There are 12 crystals of space group P4/mmm that contain cobalt to choose from. We want a density of 8.56 g/cm³, with a tolerance of 0.20 g/cm³. VASP 6.6.1 computes one candidate at a time with PBE. The mean atomic mass is known for all candidates. The table gives it.

```
candidate	mean atomic mass (u)
Fe3Co2Ni	57.3
TbGa5Co	80.9
TiTaCo6	72.8
Co2Si5	36.9
ScGa5Co	64.6
Co2RhRu	80.5
Fe2Co3Ni5	58.2
Fe3Co	56.6
Ti2CoCu	54.6
MnFe2Co9	58.1
CoNi6Pt	75.8
Fe4Co3Ni	57.4
```

We limit the rule to crystals of space group P4/mmm that contain cobalt. For these, earlier results show that a higher mean atomic mass mostly means a higher density. The next candidate is chosen accordingly.

Fe3Co is calculated first. Its density is 8.16 g/cm³. The value is too low. We choose Fe2Co3Ni5, whose mean atomic mass is higher, at 58.2 u. It returns 8.55 g/cm³. The result meets 8.56 g/cm³. So this crystal is the answer.